For C (R-3m), the biaxial strain in the (0001) plane is varied until the calculated volume per atom equals 8.90 Å³ within 0.04 Å³. All runs use rev-vdW-DF2 in VASP. Only the following settings can be evaluated: -3, -2, -1 and 0 %.

An initial run is made at 0 % and gives 9.01 Å³. At this stage the result is too high. It is known that stretching a crystal usually gives it more volume. The search therefore moves to −1 %, where the value is 8.81 Å³. The neighbouring settings −1 % and 0 % give results on either side of 8.90 Å³, and both miss the tolerance. The best available setting is therefore −1 %, with 8.81 Å³. On a straight line between the two results, the target corresponds to about −0.5 %.